### A chosen volume per atom sought among crystals of space group C2

The question was which of 12 crystals of space group C2 has a volume per atom of 39.5 Å³, within 0.9 Å³. The volume per atom was calculated with MACE-MPA-0+D3(BJ) in MACE, for one candidate at a time. The candidates are listed below together with their mean atomic mass, known from before.

```
candidate,mean atomic mass (u)
Zr2HfTiS6O2,53
InCuP2O6,34
Si4GeSnO12,28
NbBr2O,67
LaLuSi2O7,44
Hf2CO6,52
AlIn3Sb2As2,96
SiPbBr6,89
NaSbP2Se6,68
AlGaP2O8,24
Ga2In8As8PN,85
SiPbI6,125
```

In the search, use was made of earlier results for crystals of space group C2, which show that a larger volume per atom is mostly found together with a higher mean atomic mass.

For Zr2HfTiS6O2, the first candidate, the volume per atom came out as 21.7 Å³.

Too low a result was obtained, and the next candidate, SiPbI6, was picked for its higher mean atomic mass of 125 u. Its result is 39.0 Å³.

The tolerance is met, so this is the crystal that was being looked for.